**Search among crystals of two elements for a given band gap**

The aim is to find which of 10 crystals of two elements has a band gap of 2.342 eV, within 0.200 eV. The band gap is calculated for one candidate at a time with revPBE+D3(BJ) in PySCF. The calculations use geometries relaxed earlier with PBEsol.

For each candidate, the mean atomic mass is available in advance:

| candidate | mean atomic mass (u) |
|---|---|
| KBr (rock salt) | 60 |
| SiO2 (P3_221) | 20 |
| AlAs (zinc blende) | 51 |
| GaN (wurtzite) | 42 |
| ZnS (zinc blende) | 49 |
| BN (wurtzite) | 12 |
| AlN (wurtzite) | 20 |
| CdTe (zinc blende) | 120 |
| BP (zinc blende) | 21 |
| Rb2Se (antifluorite) | 83 |

The candidates are crystals of two elements. For such crystals of two elements, earlier results link a higher mean atomic mass with a smaller band gap in most cases. The choice relies on this link.

For the first candidate, CdTe, the band gap comes out as 0.855 eV.

Since the value is below the target, a crystal with a lower mean atomic mass is chosen next. This is Rb2Se (83 u), which gives 2.205 eV.

The value falls inside the tolerance. This is the crystal the search was for.